Which of 8 crystals with the antifluorite structure has a bulk modulus of 134.0 GPa, within 5.0 GPa? To answer this, the bulk modulus of one candidate after another is calculated with LDA in GPAW. Earlier calculations provide the formation energy for every candidate. These values are collected in the following table.

<table>
<tr><th>candidate</th><th>formation energy (eV/atom)</th></tr>
<tr><td>Ga2Pd</td><td>−0.49</td></tr>
<tr><td>Cu2Se</td><td>0.03</td></tr>
<tr><td>Al2Pt</td><td>−0.89</td></tr>
<tr><td>K2Se</td><td>−1.14</td></tr>
<tr><td>Na2Se</td><td>−1.07</td></tr>
<tr><td>Li2Se</td><td>−1.29</td></tr>
<tr><td>Al2Co</td><td>−0.34</td></tr>
<tr><td>Co2P</td><td>−0.71</td></tr>
</table>

Among crystals with the antifluorite structure, a higher formation energy has mostly gone together with a higher bulk modulus in earlier results, and the search uses this as a guide. The search starts with Na2Se. Its calculated bulk modulus is 28.8 GPa. As the result falls short of the target, we turn to a crystal with a higher formation energy, namely Al2Co (−0.34 eV/atom), which yields 133.2 GPa. Its result matches the target of 134.0 GPa within the tolerance, so the search stops after two runs with this crystal.